Target: a density of 13.850 g/cm³, within 0.500 g/cm³. Candidates: 14 crystals of space group Pm-3n. Each is calculated in turn with WC in GPAW. The candidates and their known mean atomic masses are as follows.

```
candidate  mean atomic mass (u)
Zr3Sn                      98.1
Al3Sn                      49.9
Mo3Si                      79.0
Ta3Al                     142.5
V3Al                       45.0
Ti3Au                      85.1
OsMo3                     119.5
Re3Si                     146.7
OsRe3                     187.2
Nb3Sb                     100.1
Zr3Al                      75.2
Nb3Al                      76.4
AlW3                      144.6
Nb3Os                     117.2
```

The choice of candidates relies on earlier results for crystals of space group Pm-3n. There, the density mostly rises with the mean atomic mass. Those with a higher mean atomic mass mostly have a higher density. Run 1: Nb3Os. Result: 11.654 g/cm³. Too low. The next pick is AlW3, whose mean atomic mass is higher, at 144.6 u. It gives 15.711 g/cm³. A straight line through the last two results puts the target at a mean atomic mass of about 132.0 u. Among those left, Ta3Al comes nearest, at 142.5 u. It gives 13.752 g/cm³. This crystal matches the target of 13.850 g/cm³. The search is complete after three runs.